Finding the pressure that gives BiSbO4 (I4_1/a) the wanted volume per atom

For BiSbO4 (I4_1/a), we search for the pressure that gives a volume per atom of 13.2 Å³ within 0.1 Å³, calculating each setting with PET-OMat-S in UPET. Keep in mind that calculations are available only at 0, 2.5, 5 and 7.5 GPa, so the answer has to be one of these settings.

Starting at 0 GPa, we find 14.0 Å³.

So far the result is too high. Recall that pressure lowers the volume per atom. Following that, we try 5 GPa next and obtain 13.5 Å³.

Fitting a straight line to the last two results suggests 8.0 GPa. Rounding to the nearest available setting, we run 7.5 GPa and get 13.2 Å³.

That is close enough to the target of 13.2 Å³, and the search ends after three runs.